## Search among crystals of two elements for a target Fermi velocity

The search covers 10 crystals of two elements, with a target Fermi velocity of 3.45 ×10⁵ m/s and a tolerance of 0.10 ×10⁵ m/s. Calculations are made with PW91 in ABINIT 10.8.3, one candidate at a time. Prior to these calculations, the structures had been relaxed with PBE. The candidates are listed with their known mean atomic mass.

| candidate | structure | mean atomic mass (u) |
|---|---|---|
| AlCo | CsCl type | 43 |
| TiTa | P4/mmm | 114 |
| CuO | P4_2/mmc | 40 |
| TiS | WC type | 40 |
| ScTa | P4/mmm | 113 |
| NbN | wurtzite | 53 |
| PdGe | zinc blende | 90 |
| TcN | NiAs type | 56 |
| FeNi | CsCl type | 57 |
| TiW | Cmmm | 116 |

The choice is guided by a trend seen in earlier results for crystals of two elements: the mean atomic mass and the Fermi velocity mostly rise together. A Fermi velocity of 3.30 ×10⁵ m/s is obtained for ScTa, the first candidate. Since the value is too low, TiW is calculated next for its higher mean atomic mass of 116 u. The result is 4.00 ×10⁵ m/s. Since the value is too high, TiTa is calculated next for its lower mean atomic mass of 114 u. The result is 3.56 ×10⁵ m/s. The search was ended without a match. From the results obtained and the rule applied in the search, the wanted crystal is expected to have a mean atomic mass between 113 u and 114 u, but none of the untried candidates falls in this range. The closest value was found for TiTa, at 3.56 ×10⁵ m/s.